The biaxial strain in the (001) plane at which the band gap of Ga3In5Se5S3 (Pm) reaches 0.522 eV within 0.030 eV is sought. It is determined by r2SCAN+D3(BJ) calculations with VASP. Only 0, +1, +2 and +3 % are supported as settings for new runs.

Starting at +2 %, the result is 0.720 eV. This is too high, and the direction is not yet known, so a second run is made at 0 %. It gives 1.091 eV.

A linear estimate from the last two runs puts the target near +3.1 %. At +3 %, the closest setting available, 0.540 eV is obtained. The target of 0.522 eV is thus met within the tolerance, and the search is concluded after three runs.